**A target band gap sought across crystals of three elements**

This record addresses the following question: which of 17 crystals of three elements has a band gap of 2.583 eV, within 0.200 eV? The band gap is calculated for one candidate at a time with GLLB-SC in GPAW 26.7.0. The crystal structures were relaxed beforehand with PBE. The mean atomic mass of each candidate is already known and is listed below.

```
candidate  structure  mean atomic mass (u)
KNa2S3          Amm2                    30
MgZn7O8           Pm                    38
GaPO4         P3_121                    27
ZrTiS4        P2_1/m                    45
Sb4Te5Se          Cm                   120
Ge2N2O          Imm2                    38
ZrHf3O8       P4/mmm                    63
Ga3InN4           Pm                    48
Ge2SnN4           Cc                    46
LiNbO3           R-3                    30
YAl5N6          P3m1                    26
SrTiO3        I4/mcm                    37
GaAlN2           R3m                    31
B4Sb3As        P-43m                    60
Hf3Si3N8         P-6                    52
NaInS2          R-3m                    50
BaCd2P2        P-3m1                    85
```

The search draws on a tendency seen in earlier results for crystals of three elements, where those with a higher mean atomic mass mostly have a smaller band gap.

For B4Sb3As, the first crystal calculated, the band gap is 1.199 eV. This result is too low. A crystal with a lower mean atomic mass is therefore next. This is Ge2SnN4, with a mean atomic mass of 46 u. It gives 1.682 eV. Since the result is below target, SrTiO3 is chosen for its lower mean atomic mass of 37 u. It gives 3.898 eV. A straight line through the last two results puts the target at a mean atomic mass of about 42 u. Of the remaining candidates, ZrTiS4 comes nearest (45 u) and gives 1.417 eV. Too low, so the search moves to a lower mean atomic mass. MgZn7O8, with 38 u, gives 2.645 eV. This value lies within the tolerance, which identifies the crystal sought. The search stops after five runs.